The question considered here is which of 11 crystals that contain antimony has a mean nearest-neighbour distance of 2.67 Å, within 0.04 Å. The mean nearest-neighbour distance is calculated for one candidate at a time with PET-MAD-S 1.6 in UPET.

Known in advance for all candidates is the mean atomic mass, as listed here:

<table>
<tr><th>candidate</th><th>structure</th><th>mean atomic mass (u)</th></tr>
<tr><td>ScGeSbS4</td><td>I-4m2</td><td>52.51</td></tr>
<tr><td>SrHfSb6</td><td>Cm</td><td>124.58</td></tr>
<tr><td>GaIn2BiSb2</td><td>Imm2</td><td>125.31</td></tr>
<tr><td>GaSb2As2P</td><td>I-4m2</td><td>82.34</td></tr>
<tr><td>Ba4Cu4SbAsP2</td><td>Imm2</td><td>88.51</td></tr>
<tr><td>B2SbP</td><td>P3m1</td><td>43.59</td></tr>
<tr><td>Li3SbS4</td><td>I-43m</td><td>33.85</td></tr>
<tr><td>B3SbAsN</td><td>P3m1</td><td>40.52</td></tr>
<tr><td>In8Sb3As2P3</td><td>P3m1</td><td>95.41</td></tr>
<tr><td>Al4GaSb5</td><td>Imm2</td><td>78.65</td></tr>
<tr><td>K2Mg2SbP</td><td>P4mm</td><td>46.59</td></tr>
</table>

Among crystals that contain antimony, a higher mean atomic mass has generally gone together with a larger mean nearest-neighbour distance in earlier results, and the search makes use of this.

ScGeSbS4 is calculated first and gives 2.61 Å.

Being too low, this result points to a crystal with a higher mean atomic mass. The choice falls on Al4GaSb5 (78.65 u), which yields 2.67 Å.

The calculation for Al4GaSb5 gives 2.67 Å, which satisfies the target of 2.67 Å. In all, two runs were made.